### The volume per atom across crystals of space group Pmc2_1 and the search for a target value

Goal: a volume per atom of 13.484 Å³, within 0.400 Å³, among 13 crystals of space group Pmc2_1. Method: SevenNet-0 in SevenNet, applied to one candidate after another. The mean atomic mass is available for all candidates:

| candidate | mean atomic mass (u) |
|---|---|
| GaInN2 | 53.1 |
| Ir4Si3Ge | 115.7 |
| HfNbCo2Si2 | 74.2 |
| Cd2TeSe | 107.8 |
| HgSnH2O4 | 48.2 |
| Rh2SiGe | 76.6 |
| NbWSi2 | 83.2 |
| Cu2BrCl | 60.6 |
| Ni4Si3Ge | 49.0 |
| ZrWSi2 | 82.8 |
| HfWSi2 | 104.6 |
| NiIrSi2 | 76.8 |
| TiWSi2 | 72.0 |

Earlier results on crystals of space group Pmc2_1 help here. Where the mean atomic mass is higher, the volume per atom is mostly larger. The next candidate is chosen on this basis.

We start with HfWSi2. The result is 15.690 Å³. The last result is too high. So the next candidate has a lower mean atomic mass: NbWSi2, at 83.2 u. It gives 15.036 Å³. The result is too high. NiIrSi2 has a lower mean atomic mass, namely 76.8 u. It comes out at 13.347 Å³. This is the crystal we wanted. No further candidates are needed.